Locating the pressure at which AlB3PN3 (Pmm2) attains a given minimum direct gap

At what pressure does the minimum direct gap of AlB3PN3 (Pmm2) reach 2.205 eV, within 0.030 eV? We answer this with G0W0@PBEsol calculations in VASP. The calculations start from structures that had been relaxed with PBE+D3(BJ). Runs are limited to 0, 1.5, 3 and 4.5 GPa, and no intermediate settings are available.

The first run, at 4.5 GPa, gives 1.836 eV. A value that is too low at the outermost setting leaves only one direction for the search. The next run therefore used 1.5 GPa, and the value obtained was 2.210 eV. The deviation from the target is now within the tolerance. In all, two runs were made. Between the runs, the value 2.205 eV itself would correspond to roughly 1.54 GPa.